Picking one of the crystals with the rock-salt structure by its density of states near the Fermi level

Out of 11 crystals with the rock-salt structure, I wanted one whose density of states near the Fermi level came to 0.804 states/eV per atom within 0.030 states/eV per atom. I ran revPBE calculations in GPAW, one candidate after another. Here is the mean atomic mass for each candidate, which was known beforehand.

```
candidate  mean atomic mass (u)
ScSb                         83
TaC                          96
PtH                          98
YTe                         108
VH                           26
CoSi                         44
ScBi                        127
NbC                          52
VN                           32
ZrN                          53
NbP                          62
```

For crystals with the rock-salt structure, a higher mean atomic mass had mostly gone with a lower density of states near the Fermi level in earlier results. I chose candidates with that in mind. My first pick was VN, with a result of 0.877 states/eV per atom. That was too high, so I took a crystal with a higher mean atomic mass next: CoSi, with a mean atomic mass of 44 u. It gave 0.785 states/eV per atom. That was within the tolerance of the target, so this crystal was the one I was looking for.